Among 14 crystals that contain tantalum, which one has a mean nearest-neighbour distance of 2.7242 Å, within 0.0300 Å? To answer this, we calculate the mean nearest-neighbour distance with PBE in Quantum ESPRESSO, one candidate after another. We already know the mean atomic mass of all candidates. It is listed below.

```
candidate   structure  mean atomic mass (u)
TaInO2          P-6m2                    82
Ta2CN            Pmm2                    97
TaVO5          P2_1/m                    45
TaNb2CN2         P3m1                    68
TaTl3Se4        I-43m                   139
HfTaSi4          F222                    79
K2TaNbO6         Pmm2                    45
TaCu3Te4        P-43m                   110
Ta2Ni3Ru3        Pmmm                   105
TaNbP2             Cm                    84
TaNbIn2Fe4       R-3m                    91
LaTaO4          I-4m2                    64
TaAl2Ni        I4/mmm                    73
HfTaC2         P4/mmm                    96
```

Earlier results for crystals that contain tantalum show a pattern. Those with a higher mean atomic mass mostly have a larger mean nearest-neighbour distance. This guides the choice of candidates. First, TaCu3Te4 is calculated. Its mean nearest-neighbour distance is 2.6321 Å. Too low. We move to a higher mean atomic mass and select TaTl3Se4, with 139 u. There the value is 2.7446 Å. With this result the target is met. The search ends here.